The aim is to find the biaxial strain in the (10-10) plane at which AlGaSbAs (R3m) has a maximum zone-centre phonon frequency without LO shift of 320.10 cm⁻¹, to within 1.00 cm⁻¹. Each run uses PBEsol in GPAW. Only the settings -2, -1, 0, +1 and +2 % can be computed.

The search begins at 0 %, which gives 323.94 cm⁻¹.

Since the value is too high and one run cannot indicate the direction, -1 % is tried next and gives 330.67 cm⁻¹.

A straight line through the last two runs reaches the target at about +0.6 %. The nearest available setting is +1 %, which gives 320.74 cm⁻¹.

This is within the tolerance, and the search ends.

The runs described above are listed below in the order in which they were made.

| strain (%) | max. phonon at Γ, no LO shift (cm⁻¹) |
|---|---|
| 0 | 323.94 |
| -1 | 330.67 |
| 1 | 320.74 |